Here we look for a crystal with a density of 5.191 g/cm³, within 0.200 g/cm³, among 11 crystals that contain titanium. One candidate at a time is calculated with PBEsol using GPAW. The mean atomic mass of each candidate is already known, as listed in the table below.

```
candidate	structure	mean atomic mass (u)
TiPdGe2	Pmn2_1	74.89
TiMoSi2	P2_1/m	50.00
ZrTi3O8	P2/m	30.23
TiSn2O6	C222	42.36
TiSnO3	R-3	42.91
Ti2NiPtSi4	Pm	57.73
BaSrHfTiO6	Pmmm	54.73
TiSiO4	I-4	23.32
Ti3TaSi3Ge	Pm	60.18
ZrTiSe4	P2_1/m	75.83
Ti3Ta3C4	P3m1	73.45
```

For crystals that contain titanium, earlier results show a common pattern: when the mean atomic mass is higher, the density is mostly higher as well. Let's use that to pick candidates. Starting with TiMoSi2, the calculation yields 5.838 g/cm³. The value lies above the target. A crystal with a lower mean atomic mass is therefore next: TiSn2O6, whose mean atomic mass is 42.36 u. It gives 3.236 g/cm³. From the last two results, a linear estimate points to a mean atomic mass of roughly 48.10 u. We try TiSnO3, whose mean atomic mass of 42.91 u is nearest, and obtain 4.681 g/cm³. So far the search has not found a match. From the results and the rule that guided the search, the crystal we want should have a mean atomic mass between 42.91 u and 50.00 u, yet none of the remaining candidates falls in that range. The closest result came from TiSnO3, with 4.681 g/cm³.